Target minimum direct gap of W2Mo2SeS7 (single layer): determination of the biaxial strain in its plane

The biaxial strain in its plane is sought at which W2Mo2SeS7 (single layer) has a minimum direct gap of 2.203 eV within 0.010 eV. Each run is an HSE06 calculation in VASP. Before these calculations, each structure was relaxed with PBE. Calculations are available only at 0, +0.5, +1 and +2 %.

The search begins at +1 %, giving 2.087 eV. The value is too low. With only one run, the direction is unknown, so +0.5 % is tried next and gives 2.147 eV.

A straight line through the last two runs reaches the target at about +0.03 %. The nearest available setting, 0 %, gives 2.204 eV. The result is within the tolerance, so the search stops here, after three runs.